Among 13 films that contain silicon, we look for a band gap of 2.194 eV, within 0.100 eV. Calculations with HSE06 in the unnamed plane-wave code handle one candidate at a time. The following table shows the mean nearest-neighbour distance of each candidate. These values come from earlier calculations.

| candidate | crystal structure | film | mean nearest-neighbour distance (Å) |
|---|---|---|---|
| AlSiP3(001) | Pnma | 9.1 Å | 2.24 |
| SrCu2SiS4(100) | I-42m | 6.1 Å | 2.29 |
| Ag2SiSe3(100) | Cmc2_1 | 12.0 Å | 2.37 |
| CdSiN2(010) | Pna2_1 | 10.0 Å | 1.83 |
| SiO2(001) | rutile | 9.4 Å | 1.71 |
| Ag2SiTe3(010) | Cmc2_1 | 3.8 Å | 2.53 |
| MgSiO3(110) | Cmcm | 7.7 Å | 1.76 |
| Cd2SiSnP4(100) | I-4 | 14.4 Å | 2.36 |
| CdAg2SiS4(100) | I-42m | 8.3 Å | 2.24 |
| Sr3SiO(100) | Pnma | 7.1 Å | 2.59 |
| ZnSiO3(11-20) | R-3 | 9.5 Å | 1.76 |
| CdSiP2(110) | I-42d | 18.0 Å | 2.31 |
| Cu2SiS3(110) | Cmc2_1 | 5.4 Å | 2.14 |

Earlier results for films that contain silicon show a pattern. Those with a larger mean nearest-neighbour distance mostly have a smaller band gap. That helps steer the search.

Starting with SiO2(001), we get 4.516 eV. This is above the target. A candidate with a larger mean nearest-neighbour distance should help, and AlSiP3(001) has one, at 2.24 Å. Its result is 0.832 eV. The last two results define a straight line. It reaches the target at a mean nearest-neighbour distance of roughly 2.04 Å. Cu2SiS3(110), at 2.14 Å, is the nearest candidate left, and it gives 2.128 eV. This crystal is the one the search was looking for.